# Solution: tuning the transverse strain of Al2GaInSb4 (Cm) through the strain along [001] under uniaxial stress

Here I determine the strain along [001] under uniaxial stress at which Al2GaInSb4 (Cm) reaches a transverse strain of -0.28 %, within 0.03 %, by calculation with PBEsol in VASP. I can only carry out calculations at -1, -0.5, +0.5 and +1 % and at no other setting.

A first run at -0.5 % yields 0.13 %.

With the value too high, I use the fact that a crystal that is stretched in one direction usually shrinks across it and pick +1 % next. This gives -0.26 %.

That is close enough to the target of -0.28 %, and I stop.